Among 10 crystals that contain oxygen, the task is to find one with an elastic constant C12 of 95 GPa, within 2 GPa. The elastic constant C12 is calculated with PBEsol+U in SIESTA, one candidate at a time. From earlier calculations, the mean nearest-neighbour distance is already known for each candidate. The values are as follows.

| candidate | mean nearest-neighbour distance (Å) |
|---|---|
| GaInCu2O4 (P-3m1) | 1.9158 |
| ZrGeO4 (I-4m2) | 1.9526 |
| SrTiO3 (cubic perovskite) | 2.1252 |
| GaIn2Cu3O6 (P-3m1) | 1.9188 |
| SnO (rock salt) | 2.5328 |
| NiO (R-3m) | 2.0861 |
| CaTiO3 (cubic perovskite) | 2.0978 |
| ZnO (rock salt) | 2.1288 |
| Li2MoSnO6 (R-3) | 1.9428 |
| ScIn2Cu3O6 (P-3m1) | 1.9206 |

In earlier results for crystals that contain oxygen, the mean nearest-neighbour distance and the elastic constant C12 mostly rise together, so that a larger mean nearest-neighbour distance tends to mean a higher elastic constant C12. The candidates are picked with this in mind. First, ZrGeO4 is calculated, giving 91 GPa. The result is below the target. We therefore move to a crystal with a larger mean nearest-neighbour distance, namely CaTiO3 (2.0978 Å), which gives 91 GPa. This is too low, so the next candidate has a larger mean nearest-neighbour distance: ZnO, whose mean nearest-neighbour distance is 2.1288 Å. It gives 118 GPa. That is too high. A candidate with a smaller mean nearest-neighbour distance is needed, so SrTiO3 (2.1252 Å) comes next and gives 94 GPa. With this result, the search for a crystal near 95 GPa is complete.